Effect of strain along [1-100] under uniaxial stress on the band gap of SnSe2 (CdI2 type)

The question is which strain along [1-100] under uniaxial stress brings the band gap of SnSe2 (CdI2 type) to 0.32 eV, within 0.01 eV. It is answered with PBE+D3(BJ) in GPAW 26.7.0. Values are available at 0, +0.5, +1 and +1.5 %. Other settings have no entries.

At 0 %, the first run gives 0.34 eV. At the end setting of the first run, the value was too high. So the search can only move one way. +1 % comes next, with a result of 0.29 eV. Drawing a straight line through the last two results puts the target near +0.40 %. The closest setting we can use is +0.5 %. The result is 0.32 eV. Result: +0.5 %, with 0.32 eV. This meets the target. The search used three runs.